# Target formation energy in crystals of space group Pmma that contain tungsten

The formation energy of 16 crystals of space group Pmma that contain tungsten is calculated one by one with PBE (VASP 6.6.1) until one reaches 0.6489 eV/atom within 0.1000 eV/atom.

From earlier calculations, volume per atom is already available for each candidate:

| candidate | volume per atom (Å³) |
|---|---|
| TaWO5 | 12.708 |
| TiRu2W | 14.802 |
| WMoN2 | 10.164 |
| IrW | 15.171 |
| WMoO6 | 14.448 |
| WSeO6 | 14.515 |
| NbVW2Si4Ge4 | 14.639 |
| PtW | 15.541 |
| VWO5 | 11.339 |
| VWN2 | 9.522 |
| LiW | 16.099 |
| AgW | 16.657 |
| CrWO6 | 14.596 |
| WMoS6 | 32.845 |
| WGeO5 | 11.138 |
| HfTiW2O8 | 11.674 |

The choice of candidates relies on earlier results for crystals of space group Pmma that contain tungsten, in which a larger volume per atom has mostly come with a higher formation energy. First candidate: IrW. Formation energy: -0.3018 eV/atom. Below target, so larger volume per atom next: AgW, volume per atom 16.657 Å³, gives 0.6730 eV/atom. This is the crystal sought. Search closed.